Suppose we need the volume per atom of GaIn5P6 (P3m1) to be 25.61 Å³, within 0.02 Å³. We find the strain along [0001] under uniaxial stress that achieves this by calculating with GFN1-xTB in tblite at one setting after another. Runs were not possible at arbitrary settings. We could use -1.5, -0.75, 0, +0.75 and +1.5 % and no others.

We begin at 0 % and obtain 25.77 Å³.
The result so far is too high. Since stretching a crystal usually gives it more volume, the next setting should lie on the side that corrects this, so we ran -0.75 %, which gave 25.69 Å³.
The last two runs define a straight line, and it meets the target at about -1.50 %. Since -1.5 % is the nearest setting we can use, we run there and find 25.61 Å³.
The value is within the tolerance, which completes the search after three runs.